Looking among 13 crystals that contain magnesium for a band gap of 1.899 eV within 0.100 eV. Band gap is calculated for one candidate at a time, with PBEsol in GPAW 26.7.0. From earlier calculations, the candidates have the following mean nearest-neighbour distances.

| candidate | mean nearest-neighbour distance (Å) |
|---|---|
| MgNi2Sn (Heusler) | 2.636 |
| MgMnTe2 (P3m1) | 2.717 |
| MgPt (CsCl type) | 2.712 |
| Mg4ZnHgO6 (P-3m1) | 2.139 |
| Mg6AgAu (P4/mmm) | 2.969 |
| MgGeO3 (Cmcm) | 1.940 |
| MgRuP2 (R3m) | 2.301 |
| Mg2ZrSiO6 (Pmm2) | 1.849 |
| Na4MgCd (I422) | 3.175 |
| Mg2ZnO3 (P-6m2) | 2.012 |
| BaCaMg4Bi4 (P2/m) | 3.012 |
| LiMg2 (P-3m1) | 3.080 |
| MgSnAs2 (I-42d) | 2.614 |

The choice is guided by earlier results for crystals that contain magnesium: where the mean nearest-neighbour distance is larger, the band gap is mostly smaller.

Run 1 is MgNi2Sn, with band gap at 0.000 eV. The value lies below the target, and a candidate with a smaller mean nearest-neighbour distance is taken: Mg2ZrSiO6 (1.849 Å), which gives 2.375 eV. Linear estimate from the last two results: mean nearest-neighbour distance about 2.007 Å. Closest remaining is Mg2ZnO3, at 2.012 Å, giving 1.829 eV. This crystal lies within tolerance of the target, and the search is complete.